Question: at which strain along [11-20] under uniaxial stress does the uniaxial stress of Nb3SnPb2O9 (P-3m1) reach 2.03 GPa, within 0.20 GPa? We answer this with PET-OMAD-S calculations in UPET. The list of possible settings is fixed: -2, -1, +1 and +2 %. Runs at other settings are not possible.

Run 1 is at -1 % and gives -0.99 GPa. The last result is too low. The relevant physics is that more stretching needs more tensile stress. +2 % lies on the side this suggests. Its result is 2.09 GPa.

The target is met at +2 %, which gives 2.09 GPa. The search took two runs. Interpolated between the runs, the setting for exactly 2.03 GPa is about +1.94 %.